## A target bulk modulus among crystals that contain selenium

Which of 10 crystals that contain selenium has a bulk modulus of 54.42 GPa, within 0.50 GPa? Calculations with PET-OMat-S in UPET, one candidate at a time, can find out.

Each candidate's volume per atom has been calculated before, and the values are listed below.

```
candidate      structure  volume per atom (Å³)
CuAgHgGeSe4         Ama2                 26.01
CdPb3Te3Se          Pmmm                 32.40
MgZn3Se4              Cm                 24.46
Sc2Se3              Immm                 24.76
MgZn3Se4           Pm-3m                 19.80
ZnSnSeS           P4/mmm                 22.19
CdAg2SnSe4          Ama2                 29.33
CdPb3Se4           Pm-3m                 28.65
Mg3Zn3TeSe3S2       P31m                 25.01
MgZn3Cd3Se7          R3m                 26.73
```

A useful pattern holds for crystals that contain selenium in earlier results: a larger volume per atom mostly comes with a lower bulk modulus.

First up is CdAg2SnSe4, with a result of 39.58 GPa.

To bring the value up, a crystal with a smaller volume per atom is chosen: MgZn3Se4 (Cm), at 24.46 Å³. It gives 52.59 GPa.

Since the value is below the target, ZnSnSeS follows, its volume per atom of 22.19 Å³ being smaller. It returns 54.30 GPa.

This crystal fits, and the search ends here.